A search for a set product of resistivity and mean free path across crystals of space group I4mm

Goal: pick, from 9 crystals of space group I4mm, a crystal with a product of resistivity and mean free path of 11.161 ×10⁻¹⁶ Ω m² within 0.400 ×10⁻¹⁶ Ω m². The product of resistivity and mean free path comes from PBE runs in VASP 6.6.1, one candidate at a time. Earlier calculations supply the volume per atom for every candidate. The table collects these values.

| candidate | volume per atom (Å³) |
|---|---|
| SnAs | 25.597 |
| SnSb | 31.070 |
| SnP | 22.727 |
| Hf2NbC2N | 11.836 |
| Al3NiRu | 13.386 |
| LaAl3Cu | 19.801 |
| LaIrPb3 | 28.572 |
| Zr2NbCN2 | 11.958 |
| HfTiNbN3 | 10.823 |

Within crystals of space group I4mm, a larger volume per atom mostly means a larger product of resistivity and mean free path, as earlier results show. This trend steers the selection. Starting with LaIrPb3, we obtain 32.708 ×10⁻¹⁶ Ω m². To bring the value down, we pick a crystal with a smaller volume per atom, HfTiNbN3 at 10.823 Å³. It gives 7.969 ×10⁻¹⁶ Ω m². A straight line through the last two results puts the target at a volume per atom of about 13.113 Å³. The closest remaining candidate is Al3NiRu, at 13.386 Å³, and it gives 16.367 ×10⁻¹⁶ Ω m². The linear estimate from the last two results points to a volume per atom near 11.797 Å³. We take Hf2NbC2N (11.836 Å³), the nearest of those left, and get 11.042 ×10⁻¹⁶ Ω m². That value meets the target, which identifies this crystal and ends the search.